The target is a volume per atom of 18.73 Å³ for SnO (P4/nmm), within 0.20 Å³, and the setting to be found is the share of Sn replaced by Ge. All runs use rVV10 in the unnamed code. Calculations can be run only at the following settings: 0, 25, 50, 75 and 100 %.

The search begins at 100 %. The result is 15.03 Å³. The starting setting sat at the edge of what is available, and the value it produced is too low. That leaves only settings on one side. Running 50 % next gives 16.80 Å³.

The last step went the right way but not far enough, so the next run is at 25 %, further on. It gives 17.84 Å³. A linear estimate from the last two runs puts the target at about 4 %. We run the nearest available setting, 0 %, and get 18.73 Å³. This is within the tolerance, so the search ends here after four runs.

All of the runs described above appear in the table below, listed in order of execution.

| share replaced (%) | volume per atom (Å³) |
|---|---|
| 100 | 15.03 |
| 50 | 16.80 |
| 25 | 17.84 |
| 0 | 18.73 |